The minimum direct gap of films with (10-10) faces that contain sulfur and the choice of one crystal to match a target

We searched among 8 films with (10-10) faces that contain sulfur for one with a minimum direct gap of 1.57 eV, within 0.03 eV, calculating the minimum direct gap of one candidate at a time with PBE in the unnamed code.

Each candidate's mean nearest-neighbour distance had been calculated earlier. The values were as follows.

```
candidate,crystal structure,film,mean nearest-neighbour distance (Å)
Mg2Zn3SnSe3S3(10-10),P31m,6.0 Å,2.4074
KBiS2(10-10),R-3m,4.8 Å,2.6833
Mg2TeS(10-10),–,"7 Å, S at the surface",2.7622
ZnS(10-10),P6_3mc,10.0 Å,2.2814
Mg6Te2SeS3(10-10),P31m,6.4 Å,2.4832
CdS(10-10),wurtzite,14.5 Å,2.5185
Zn3Cd3TeSe3S2(10-10),P31m,18.9 Å,2.4627
Cd6TeSe2S3(10-10),P31m,13.0 Å,2.5731
```

The choice was guided by earlier results for films with (10-10) faces that contain sulfur: among them, a larger mean nearest-neighbour distance mostly came with a smaller minimum direct gap. For the first candidate, KBiS2(10-10), the calculation gave 0.52 eV. The value lay below the target, so the search moved to a smaller mean nearest-neighbour distance. For Mg2Zn3SnSe3S3(10-10), with 2.4074 Å, the calculation gave 1.57 eV. This crystal met the target within the tolerance, and the search ended after two runs.